We have 12 crystals of two elements and want the one whose minimum direct gap is 2.743 eV, give or take 0.080 eV. Using TASK in GPAW, we compute the minimum direct gap candidate by candidate. The structures used here had already been relaxed with HSE06+D3. We start from the known mean atomic mass of each candidate:

| candidate | structure | mean atomic mass (u) |
|---|---|---|
| GaSe | P-6m2 | 74 |
| SnS2 | CdI2 type | 61 |
| MoS2 | P6_3/mmc | 53 |
| MoSe2 | R3m | 85 |
| GaSe | R3m | 74 |
| CS2 | rutile | 25 |
| Sb2Se3 | Pnma | 96 |
| AsCl5 | C2/m | 42 |
| GaS | R-3m | 51 |
| InSe | R3m | 97 |
| SeC | Pnma | 45 |
| ZrS3 | P2_1/m | 47 |

We can use a trend from earlier results. For crystals of two elements, the minimum direct gap is mostly smaller where the mean atomic mass is higher.

Our first calculation, for CS2, gives 3.963 eV.

Since the result is above the target, we pick SnS2, with a higher mean atomic mass of 61 u. Result: 2.759 eV.

This crystal meets the target, and we stop after two runs.